In this protocol the biaxial strain in the (0001) plane is varied until the band gap of GaIn3Te2S2 (P3m1), calculated with r2SCAN+D3(BJ) in VASP, matches 0.877 eV within 0.002 eV. Runs are available at -0.75, 0, +0.75 and +1.5 % and at no other setting.

We begin at 0 %, where the calculation yields 0.872 eV.

This value is too low, and since a single run does not show which way to go, a second run is made at +0.75 %. It gives 0.769 eV.

The direction of the last step proved wrong, so a run on the other side, at -0.75 %, follows. It gives 0.876 eV.

This lies within the tolerance around the target of 0.877 eV, so the search ends here after three runs.